Tuning of the Fermi velocity of TiW (Cmmm) by strain along [001] under uniaxial stress

For TiW (Cmmm), the strain along [001] under uniaxial stress giving a Fermi velocity of 4.00 ×10⁵ m/s within 0.01 ×10⁵ m/s is located with PBE calculations in CP2K. The settings available for runs are limited to 0, +1.2, +2.4 and +3.6 %.

The first run, at +3.6 %, gives 3.79 ×10⁵ m/s. With the end of the range already tried and found too low, the remaining settings all lay on one side. Of these, +1.2 % was chosen next. It gave 3.94 ×10⁵ m/s. Linear estimation from the last two runs gives about +0.2 %. The run is made at 0 %, the closest available, with the result 4.00 ×10⁵ m/s. This is within the tolerance, and the search ends.

All runs described above are listed below in the order in which they were made.

| strain (%) | mean Fermi velocity (×10⁵ m/s) |
|---|---|
| 3.6 | 3.79 |
| 1.2 | 3.94 |
| 0 | 4.00 |